HfO2 (I4_1/amd): finding the thickness of a film with (001) faces that gives the wanted minimum direct gap

This search looks for the thickness of a film with (001) faces giving HfO2 (I4_1/amd) a minimum direct gap of 3.78 eV, with a tolerance of 0.01 eV. Each run is a PBE calculation in Quantum ESPRESSO. Runs can only be done at 5.3, 7.9, 10.6 and 13.2 Å. Nothing in between is available.

The first run, at 13.2 Å, gives 3.74 eV.

As the opening run used the end-most setting and the result was too low, the search can only go one way from here. 10.6 Å gave 3.78 eV.

Inside the tolerance, so no further runs are needed. Two runs in all.